### Tuning the mean nearest-neighbour distance of Al2O3 (R-3c) by biaxial strain in the (0001) plane

Target: a mean nearest-neighbour distance of 1.8234 Å for Al2O3 (R-3c), with a tolerance of 0.0010 Å. The setting to vary is the biaxial strain in the (0001) plane, and the calculations use rigid-ion Morse in LAMMPS. The settings available for the runs are -0.8, 0, +0.8 and +1.6 %, and no others.

First setting: 0 %. Result: 1.8164 Å. So far the result is too low. We know that stretching a crystal usually moves its atoms apart, so the next run uses +1.6 %. It gives 1.8312 Å. Following a straight line through the two latest results, the target should lie near +0.76 %. The run at +0.8 %, the nearest setting, gives 1.8236 Å. That is within the tolerance, and the search ends after three runs.